Adjusting thickness of a film with (11-20) faces to reach a target minimum direct gap in ZnBeO2 (P3m1)

For ZnBeO2 (P3m1), the thickness of a film with (11-20) faces is sought at which the minimum direct gap equals 4.32 eV to within 0.01 eV. The calculations employ HSE06 and were run in VASP 6.6.1. The geometries were not relaxed in the present calculations. They had been relaxed earlier with PBE. It should be noted that results can be obtained only at 4.5, 5.9, 7.4 and 8.9 Å.

The initial run was made at 5.9 Å and produced 4.23 eV. This value is too low, and a single run does not show in which direction to proceed. A second run was therefore made at 4.5 Å, giving 4.32 eV. This value agrees with the target of 4.32 eV within the tolerance, and the search ends here.